At which share of Si replaced by Ge does SiPbC2 (P-4m2) have a volume per atom of 14.0 Å³, to within 0.1 Å³? Calculations with PBE in Quantum ESPRESSO are used to answer this. The available settings are 0, 25, 50, 75 and 100 %, and runs at settings in between are not possible.

A first run at 50 % comes out at 14.6 Å³. That is too high, and one run does not show which way to go, so a second run follows at 100 %. It gives 15.2 Å³.

Going the other way instead, the run at 25 % gives 14.3 Å³. Since the value moved the right way but fell short, 0 % is tried next, with a result of 14.1 Å³. The search is complete after four runs, since the value meets the tolerance.